# Screening crystals that contain iridium for a target density of states near the Fermi level

The task was to identify which of 11 crystals that contain iridium has a density of states near the Fermi level of 0.52 states/eV per atom within 0.06 states/eV per atom. The density of states near the Fermi level was computed successively for individual candidates with WC in FLEUR. Prior to these calculations, the geometries were relaxed with r2SCAN. For all candidates, the mean atomic mass is known in advance, as listed below.

| candidate | structure | mean atomic mass (u) |
|---|---|---|
| NiPd2IrSi4 | Pm | 72 |
| NiIr | Cmmm | 125 |
| AuIr | CsCl type | 195 |
| IrSe2 | rutile | 117 |
| Ga2CuIr | P4/mmm | 99 |
| Ti3Ir | Pm-3n | 84 |
| NiIrSi2 | Pmn2_1 | 77 |
| YIr5 | P6/mmm | 175 |
| Ti2IrSi2 | P4/mbm | 69 |
| Ni2IrSi6 | I4/mmm | 53 |
| TiIr7 | Fm-3m | 174 |

Among crystals that contain iridium, a higher mean atomic mass has mostly been found together with a higher density of states near the Fermi level in earlier results, and the selection of candidates was guided accordingly.

For IrSe2, the first candidate, the calculation yields 1.12 states/eV per atom. With the value above the target, the search moved to Ti2IrSi2, a crystal with a lower mean atomic mass (69 u), which gives 0.53 states/eV per atom. This crystal thus satisfies the target of 0.52 states/eV per atom within the tolerance and is the one sought.